**A search among crystals of space group P4/nmm for a chosen volume per atom**

Using PBEsol in the unnamed plane-wave code, we calculate the volume per atom of 15 crystals of space group P4/nmm one by one until a value of 17.93 Å³, within 0.50 Å³, is found. For every candidate we already know the mean atomic mass, as given in the following table.

```
candidate  mean atomic mass (u)
BaMgPF                       53
YOF                          41
LaFePO                       60
MnGaGe                       66
BeCl                         22
LiFeP                        31
CuBiSeO                      92
LaRuAsO                      83
ZrSeO                        62
LaAgSb2                     123
EuMnSbF                      87
Sr2OsBrO3                    70
BaZnSbF                      86
ZrSiS                        50
BaMgSbF                      76
```

Earlier results for crystals of space group P4/nmm show that those with a higher mean atomic mass mostly have a larger volume per atom. We use this to guide the choice among the candidates. We begin with MnGaGe, whose volume per atom comes out at 14.42 Å³. To raise the value, the next candidate is EuMnSbF, with a higher mean atomic mass, namely 87 u. Its result is 18.52 Å³. The linear estimate from the last two results is a mean atomic mass of about 84 u. Among the remaining crystals, LaRuAsO, with 83 u, is nearest, and its value is 17.63 Å³. With this value inside the tolerance, the search is complete after three runs, and this crystal is the one sought.